Calculations with LAK in VASP 6.6.1 were used to establish the thickness of a film with (110) faces at which BN (zinc blende) attained an ionisation energy of 6.930 eV, with a tolerance of 0.008 eV. The geometries used here were taken from earlier relaxations with PBEsol. The grid of settings comprised 5.1, 6.4, 7.6 and 8.9 Å only.

The search began at 7.6 Å, where the value was 6.864 eV.

Since the value was below the target and one run gave no indication of direction, a second calculation was performed at 5.1 Å, yielding 6.772 eV.

The direction was therefore reversed, and the run at 8.9 Å gave 6.931 eV.

This agreed with the target of 6.930 eV within the tolerance, and no more runs were needed after three runs.

Each calculation reported in this section appears in the table below, in the order in which it was run.

```
thickness (Å)	ionisation energy (eV)
7.6	6.864
5.1	6.772
8.9	6.931
```